Selecting a crystal with a prescribed formation energy from crystals of three elements

The task is to identify which of 13 crystals of three elements reaches a formation energy of -1.16 eV/atom within 0.09 eV/atom. Calculations with vdW-DF-cx in SIESTA treat one candidate at a time.

The following table reports the mean nearest-neighbour distance of each candidate from earlier calculations.

```
candidate              mean nearest-neighbour distance (Å)
TaVS5 (Amm2)                                          2.30
Ge2Pb3C (I-4m2)                                       2.59
InSiTe3 (P-31m)                                       2.59
CuAg3Br4 (P-43m)                                      2.55
ZrCuPb2 (P4/nmm)                                      2.89
AlIn5Ni2 (P2/m)                                       2.73
LiAlGe (half-Heusler)                                 2.61
Mg3Zn2O5 (R-3m)                                       2.13
HfWSi4 (Amm2)                                         2.60
Zr2NbN3 (Immm)                                        2.25
ZnCoO2 (P-6m2)                                        1.96
ZrTi2N3 (P-3m1)                                       2.15
ZrTiSi2 (Cmmm)                                        2.64
```

Among crystals of three elements, a larger mean nearest-neighbour distance mostly goes with a higher formation energy, according to earlier results. The search makes use of this.

Starting with InSiTe3, the formation energy is found to be -0.22 eV/atom. This result is too high, so the next candidate has a smaller mean nearest-neighbour distance: TaVS5, with 2.30 Å. It gives -0.69 eV/atom. From a linear estimate, the target corresponds to a mean nearest-neighbour distance of about 2.01 Å. The search continues with ZnCoO2, whose mean nearest-neighbour distance of 1.96 Å is nearest, and obtains -1.13 eV/atom. This is the crystal that was looked for, and the search ends.